### The maximum zone-centre phonon frequency without LO shift of crystals of space group P2/m: locating a match

Which of 11 crystals of space group P2/m has a maximum zone-centre phonon frequency without LO shift of 647.13 cm⁻¹, within 20.00 cm⁻¹? We calculate the maximum zone-centre phonon frequency without LO shift one candidate at a time with MACE-MPA-0 in MACE 0.3.16. The table below lists the volume per atom for each candidate, taken from earlier calculations.

| candidate | volume per atom (Å³) |
|---|---|
| RhIr3O8 | 11.1 |
| TiPtP2Cl2 | 20.2 |
| NiPt7 | 15.2 |
| ZrPtP2Cl2 | 20.9 |
| Ti3Al2Ga | 16.0 |
| TiTaNb2C4 | 11.0 |
| GaInCu2O4 | 12.9 |
| SrLi8CdB4O12 | 10.7 |
| GaCd2AgO4 | 13.0 |
| HfPtP2Cl2 | 20.3 |
| Co4PdPt2Ru | 13.4 |

We let earlier results guide the choice: for crystals of space group P2/m, the maximum zone-centre phonon frequency without LO shift is mostly lower where the volume per atom is larger.

The search begins with SrLi8CdB4O12 and obtains 1307.13 cm⁻¹. That is too high, so we take a crystal with a larger volume per atom: TiPtP2Cl2, with 20.2 Å³. It gives 331.43 cm⁻¹. A linear estimate from the last two results suggests a volume per atom of roughly 17.1 Å³. The closest remaining candidate is Ti3Al2Ga (16.0 Å³), which yields 309.12 cm⁻¹. This result for Ti3Al2Ga departs from the target despite its volume per atom, so the rule of thumb has limits. The search goes on. Since the value is too low, we choose RhIr3O8, with a smaller volume per atom of 11.1 Å³, and obtain 647.44 cm⁻¹. This meets the target 647.13 cm⁻¹, so this crystal is the one we look for. The search ends after four runs.